### Strain along [111] under uniaxial stress needed to reach a target minimum direct gap for Sr2ZrTiO6 (Fm-3m)

Sought here is the strain along [111] under uniaxial stress that gives Sr2ZrTiO6 (Fm-3m) a minimum direct gap of 3.43 eV within 0.01 eV. The values come from mBJ in VASP 6.6.1. Before the calculations, each structure was relaxed with PBEsol. Runs are possible only at 0, +1, +2 and +3 %.

At +2 %, the first run gives 3.39 eV. That is too low, and one run does not show which way to go, so a second run follows at +3 %. It gives 3.36 eV. From the last two results, a straight line suggests roughly +0.7 %. The nearest choice is +1 %, which gives 3.43 eV. This falls within the tolerance, so the search for 3.43 eV ends with three runs.

All runs described above are listed below in the order in which they were made.

| strain (%) | minimum direct gap (eV) |
|---|---|
| 2 | 3.39 |
| 3 | 3.36 |
| 1 | 3.43 |